At what strain along [001] under uniaxial stress does SnS (Pnma) reach a volume per atom of 23.242 Å³, within 0.020 Å³? I addressed this with a series of PBEsol calculations in VASP. Calculations can be carried out only at the following settings: -2, -1, 0, +1 and +2 %.

My first run used 0 % and gave a value of 23.413 Å³. The value obtained so far was too high. Since stretching a crystal usually gives it more volume, I chose −1 % as the next setting, which gave 23.320 Å³. The last two runs, joined by a straight line, point to about −1.8 %. At −2 %, the closest available setting, I obtained 23.235 Å³. With this value inside the tolerance, I stopped the search after three runs in total.

All runs described above are collected below in the order in which they were made.

| strain (%) | volume per atom (Å³) |
|---|---|
| 0 | 23.413 |
| −1 | 23.320 |
| −2 | 23.235 |